At which strain along [100] under uniaxial stress does the volume per atom of BaRh2As2 (I4/mmm) reach 21.79 Å³, within 0.01 Å³? Calculations with PW91 in SIESTA answer this. Runs are possible at -1, 0, +1 and +2 %, and not at any setting in between.

The search starts at 0 %, with a result of 21.85 Å³. It is known that stretching a crystal usually gives it more volume. As the value obtained so far is too high, the search moves to -1 %, and the result there is 21.78 Å³. This meets the target of 21.79 Å³ within the tolerance, and no further runs are needed. Between the runs, the value would equal 21.79 Å³ at roughly -0.86 %.